Using the strain along [001] under uniaxial stress to reach a given transverse strain for Ti3VO8 (P-4m2)

Using UPET with PET-OMat-S, we search for the strain along [001] under uniaxial stress at which the transverse strain of Ti3VO8 (P-4m2) equals -0.243 % within 0.050 %. Calculations are possible at -1.6, -0.8, +0.8 and +1.6 %, but not at any setting in between.

At -1.6 %, the first calculation gives 0.428 %.

The current value is too high, and a crystal that is stretched in one direction usually shrinks across it. This points towards +0.8 %, where the result is -0.246 %.

With -0.246 % at +0.8 %, the target is met, after two runs in all.

An interpolation between the runs suggests that the value would be exactly -0.243 % at roughly +0.789 %.